The task is set for Ca2ZrSnO6 (P4/mmm). At which pressure does its lattice parameter c come to 8.08 Å, within 0.01 Å? Calculations with PBE in VASP are used to answer this. No settings other than 0, 2.5, 5, 7.5 and 10 GPa can be used for the runs.

At 2.5 GPa, a first value of 8.12 Å is obtained. The present value is too high. The side to search is set by a known relation: pressure usually shortens the lattice parameters. Accordingly 7.5 GPa is used. It yields 8.04 Å. From a linear estimate, the target is expected near 5.0 GPa. So 5 GPa is used, as the closest setting. The result is 8.08 Å. The tolerance is met, so no further runs are needed.